The aim is to find, among 11 crystals that contain lanthanum, one with a band gap of 0.87 eV within 0.20 eV. Candidates are calculated one at a time with r2SCAN+rVV10 in VASP 6.6.1. The structures used were those relaxed previously with r2SCAN, a separate method. Known values of the mean atomic mass for the candidates are as follows.

```
candidate           mean atomic mass (u)
CsLaSb2O7 (P4/mmm)                  57.0
LaZrNO2 (Pmma)                      55.2
LaAl2BiO6 (P4/mmm)                  49.8
LaCrSe3 (R-3c)                      85.6
LaVO4 (I4_1/amd)                    42.3
La2ScAlO6 (C2/m)                    44.6
La2Ag3Pt3 (Amm2)                   148.3
La2PdO4 (I4/mmm)                    64.0
La2ScAlO6 (P4/mmm)                  44.6
KLaZrSnO6 (I-4)                     48.4
KLaSn2O6 (Fm-3m)                    51.1
```

Among crystals that contain lanthanum, a higher mean atomic mass has in earlier results mostly gone with a smaller band gap. The search makes use of this. The search begins with KLaSn2O6. Its band gap is calculated as 2.31 eV. As the value is above the target, LaCrSe3 is tried next, having a higher mean atomic mass (85.6 u). It yields 0.22 eV. A linear estimate places the target at a mean atomic mass of about 74.9 u. Among the remaining candidates, La2PdO4 is nearest with 64.0 u, and its result is 0.00 eV. Against the rule of thumb, La2PdO4 lies further from the target. Other factors besides the mean atomic mass evidently play a part, and the search goes on. Since the result is too low, LaZrNO2 is chosen next for its lower mean atomic mass of 55.2 u. The result is 1.71 eV. By a linear estimate from the last two results, the target corresponds to a mean atomic mass of about 59.5 u. The nearest remaining candidate is CsLaSb2O7, at 57.0 u. It gives 0.76 eV. The crystal therefore meets the requirement, and the search stops after five runs.